My aim was to find the biaxial strain in the (010) plane for which the density of ZrHf3O8 (Pmm2) comes to 9.07 g/cm³ with an accuracy of 0.03 g/cm³. I did this with PET-OMat-S+D3(BJ) in UPET. The settings available to me were -1.5, 0, +1.5 and +3 %, and no others.

I began with a run at −1.5 %, which gave 9.59 g/cm³.

The value so far was too high. Since stretching a crystal usually lowers its density, I moved to 0 %, which gave 9.41 g/cm³.

Using the last two runs for a linear estimate, I expected the target at roughly +2.8 %. At +3 %, the closest setting I had, the result was 9.07 g/cm³.

Because this result is within the tolerance of the target, I did not need any further runs.